## Search among crystals that contain lead for a target Debye temperature

Calculations with SevenNet-0 in SevenNet are made for one candidate at a time to find which of 11 crystals that contain lead has a Debye temperature of 182 K to within 10 K. Earlier calculations give the following values of mean nearest-neighbour distance for the candidates.

| candidate | structure | mean nearest-neighbour distance (Å) |
|---|---|---|
| Cd3Pb3Te3SeS2 | Cm | 2.921 |
| Cs2SnPbF6 | P4/mmm | 2.608 |
| YPb3 | Cu3Au type | 3.459 |
| Pb2SeS | R-3m | 3.039 |
| BaSr2PbHF7 | Pm | 2.463 |
| SiSn2PbO8 | P2 | 1.930 |
| Pb2OF5 | C2/m | 2.143 |
| BaSrPb2O6 | P4/mmm | 2.332 |
| BaSrPbF6 | P3m1 | 2.563 |
| CuPb3Te2Se2 | Pm | 2.781 |
| Si2GePbO8 | C2/m | 1.849 |

Guiding rule, from earlier results for crystals that contain lead: the mean nearest-neighbour distance and the Debye temperature mostly move in opposite directions, so a larger mean nearest-neighbour distance points to a lower Debye temperature.

The first candidate is Si2GePbO8. Its Debye temperature comes out as 607 K. The value exceeds the target. Next is YPb3, which has a larger mean nearest-neighbour distance (3.459 Å). Result: 95 K. A straight line through the two latest points meets the target near a mean nearest-neighbour distance of 3.185 Å, so Pb2SeS (3.039 Å) is chosen. Result: 181 K. The value agrees with 182 K within tolerance, which identifies this crystal as the one being searched for.